A substitution energy of 1.352 eV, within 0.100 eV, is to be found among 12 copper-doped crystals. Calculations with MACE-MPA-0 in MACE are carried out for one candidate at a time. Earlier calculations provide the distance to the site's neighbours for every candidate. These values are collected in the following table.

| candidate | crystal structure | defect | mean distance to neighbours (Å) |
|---|---|---|---|
| MgZn3O4 | P3m1 | Cu-doped, cell of 32 atoms | 2.03 |
| Al2GaCo3 | P4/mmm | Cu-doped, cell of 24 atoms | 2.49 |
| Ga5Ni | I4/mcm | Cu-doped, cell of 24 atoms | 2.64 |
| HfFe2 | cubic Laves | Cu-doped, cell of 24 atoms | 2.50 |
| MnAu | CsCl type | Cu-doped, cell of 32 atoms | 2.78 |
| SiC | P3m1 | Cu-doped, cell of 70 atoms | 2.03 |
| ZnCdSeS | P3m1 | Cu-doped, cell of 36 atoms | 2.44 |
| Al6NiPt3 | P3m1 | Cu-doped, cell of 30 atoms | 2.68 |
| Ni | fcc | Cu-doped, cell of 27 atoms | 2.50 |
| ThNi2B2C | I4/mmm | Cu-doped, cell of 30 atoms | 2.18 |
| CoTe2 | Pnnm | Cu-doped, cell of 24 atoms | 2.69 |
| La2AgAuSb4 | P-4m2 | Cu-doped, cell of 32 atoms | 3.16 |

In earlier results for copper-doped crystals, the substitution energy mostly falls as the distance to the site's neighbours rises, a larger distance to the site's neighbours going with a lower substitution energy. This trend guides the selection. As the first candidate, Cu-doped HfFe2 is taken. Its substitution energy comes out as 0.766 eV. This result is too low, so a crystal with a smaller distance to the site's neighbours is taken next: Cu-doped ZnCdSeS, with a distance to the site's neighbours of 2.44 Å. It gives 1.357 eV. This crystal is therefore the one that was sought, and the search ends.